Which of 8 crystals of space group Cmc2_1 that contain germanium comes to a minimum direct gap of 0.58 eV, within 0.10 eV, was determined through successive PBE calculations in VASP 6.6.1, one candidate per run.

For each candidate, the volume per atom had already been calculated. These values are as follows.

```
candidate  volume per atom (Å³)
Sc2TiGeO7                  11.2
HfGeTe4                    31.9
Sc2ZrGeO7                  12.2
GePbO2                     17.5
Si5Ge                      22.5
Sc2HfGeO7                  12.1
Na2GeO3                    14.6
ZnGeO2                     12.3
```

The choice was guided by earlier results for crystals of space group Cmc2_1 that contain germanium, in which a larger volume per atom usually accompanied a smaller minimum direct gap.

Starting with GePbO2, the calculation gives a minimum direct gap of 1.87 eV.

Too high a value calls for a larger volume per atom, so Si5Ge, with 22.5 Å³, follows and gives 0.53 eV.

Its result meets the target of 0.58 eV within the tolerance, which identifies it as the crystal sought.